The question here is which of 10 crystals of three elements has a minimum direct gap of 1.11 eV, within 0.09 eV. The minimum direct gap is calculated for one candidate at a time with WC in GPAW. Structural relaxation had already been done with PBEsol, and the calculations use those structures.

The mean atomic mass is already known for every candidate and is listed below.

| candidate | mean atomic mass (u) |
|---|---|
| Ge2OF2 (P4_2/nmc) | 39.85 |
| Si3Ge3N8 (Pm) | 29.59 |
| HfSi3O8 (R3m) | 32.56 |
| GaAlN2 (R3m) | 31.18 |
| MgTa2O6 (P4_2/mnm) | 53.58 |
| MgZn2Te3 (P3m1) | 89.64 |
| InAlSb2 (P3m1) | 96.33 |
| CsPbBr3 (Amm2) | 115.96 |
| Mg3Te2S (P-3m1) | 60.03 |
| TaAlO4 (I4_1md) | 45.32 |

For crystals of three elements, earlier results indicate that a higher mean atomic mass usually comes with a smaller minimum direct gap. The search uses this as a guide.

1. First, GaAlN2 is calculated, giving a minimum direct gap of 2.75 eV.
2. Next comes Mg3Te2S, chosen for its higher mean atomic mass of 60.03 u because the last result was too high, and it yields 1.15 eV.

Here the tolerance is met, and this crystal is the one that was looked for.